Using the unnamed code with PBEsol, I determine which of 11 crystals that contain gold has a basal-plane Drude plasma energy of 8.64 eV, to within 0.20 eV, by calculating one candidate after another.

For each candidate the Fermi velocity is available from earlier calculations and is listed here.

\begin{tabular}{lrr}
\hline
candidate & structure & mean Fermi velocity (×10⁵ m/s) \\
\hline
TaAu & P4/nmm & 2.9 \\
InNiAu2 & I-4m2 & 6.6 \\
CoAuSn2 & P-3m1 & 6.1 \\
AgAu2Sn & P-6m2 & 7.6 \\
AuSn & NiAs type & 11.4 \\
ZrAu2 & I4/mmm & 2.5 \\
NiAuSn2 & P-3m1 & 7.5 \\
HfAu2 & I4/mmm & 3.0 \\
La2CuAu & P4/mmm & 4.1 \\
Ag2Au & R-3m & 12.8 \\
InCu2Au & P4/mmm & 11.3 \\
\hline
\end{tabular}

Guide for the search: among crystals that contain gold, earlier results show that a higher Fermi velocity mostly comes with a higher basal-plane Drude plasma energy. Run 1: TaAu, with a basal-plane Drude plasma energy of 4.94 eV. Since the result falls short of the target, I choose InCu2Au, with a higher Fermi velocity of 11.3 ×10⁵ m/s. It yields 8.54 eV. This crystal is the one I was looking for, so the search ends here.